Control of the minimum direct gap of HfS2 (CdI2 type) by way of the number of layers

This search looks for the number of layers at which the minimum direct gap of HfS2 (CdI2 type) equals 2.062 eV, with a tolerance of 0.010 eV. The calculations are done with PBE+D3(BJ) in GPAW. The accessible settings are limited to 1, 2, 3 and 5 layers.

A first calculation at 5 layers yields 1.842 eV. A value too low at the extreme setting leaves settings on one side only. Of these, 3 layers comes next. Its result is 1.916 eV. The last step went the right way but not far enough. The next run, at 1 layer, gives 2.058 eV. The target was 2.062 eV. This result is within the tolerance, so no further run is needed.